Which biaxial strain in the (110) plane gives SnO2 (rutile) a band gap of 1.82 eV, within 0.04 eV? This is determined with r2SCAN in VASP. Calculations can be run at -2, -1, 0, +1 and +2 % only.

At 0 % the result is 1.73 eV.

Too low, with no direction known from one run. A second run at −1 % yields 1.94 eV.

The search ends without a match. The results for −1 % and 0 %, which are neighbours, bracket 1.82 eV, yet both fall outside the tolerance. The closest is 0 % at 1.73 eV, and linear interpolation puts the target near −0.4 %.